**A target minimum optical phonon frequency among crystals that contain antimony**

Task: find, among 15 crystals that contain antimony, a crystal whose minimum optical phonon frequency is 29.3 cm⁻¹ (tolerance 3.0 cm⁻¹). Method: PET-MAD-S 1.6+D3(BJ), program: UPET, one candidate per run. Earlier calculations give the bulk modulus for each candidate, as listed below.

| candidate | structure | bulk modulus (GPa) |
|---|---|---|
| Al2Ga3Sb3As2 | Imm2 | 57.50 |
| BiSbN2F2 | C2/c | 73.55 |
| SrCaSbI | P4/mmm | 35.43 |
| Ga3In3Sb2As4 | Cm | 56.05 |
| Al2SbAs | R3m | 59.52 |
| Ga5SbAs2P2 | R3m | 66.94 |
| Bi3SbSe6 | R3m | 35.31 |
| BiSbTe3 | Cm | 27.96 |
| In5SbAs4 | I-4m2 | 54.55 |
| TaNbSb2 | Imm2 | 123.01 |
| Li2BiSbO6 | R3 | 130.03 |
| BiSbS2I2 | Pmc2_1 | 21.45 |
| Cd2SbPS6 | Cm | 30.65 |
| InSb3Te4Se2 | Pm | 30.58 |
| BiSbTe2Se | Cm | 30.13 |

Earlier results for crystals that contain antimony show that those with a higher bulk modulus mostly have a higher minimum optical phonon frequency. This guides the choice of the next candidate.

First candidate: Cd2SbPS6, with 39.1 cm⁻¹. Too high. Next is a crystal with a lower bulk modulus, namely BiSbTe3 (27.96 GPa), which gives 36.1 cm⁻¹. To lower the result, BiSbS2I2 is taken next, with a lower bulk modulus of 21.45 GPa. It gives 28.5 cm⁻¹. This crystal meets the target 29.3 cm⁻¹ within the tolerance, so it is the one sought. The search ends after three runs.